### Biaxial strain in the (010) plane and the volume per atom of Ce3ZrO8 (C2/c)

At which biaxial strain in the (010) plane does the volume per atom of Ce3ZrO8 (C2/c) reach 13.15 Å³, within 0.04 Å³? Calculations with PBEsol in the unnamed plane-wave code answer this. The available settings are 0, +1.2, +2.4 and +3.6 %. No others can be used.

We start at 0 %. The result is 12.66 Å³. The current result is too low. Because stretching a crystal usually gives it more volume, the search turned to +1.2 %, which gave 12.90 Å³. The last two runs define a straight line. It meets the target near +2.4 %. The nearest setting we can use is +2.4 %, which gives 13.13 Å³. The result lies within the tolerance. No further runs are needed.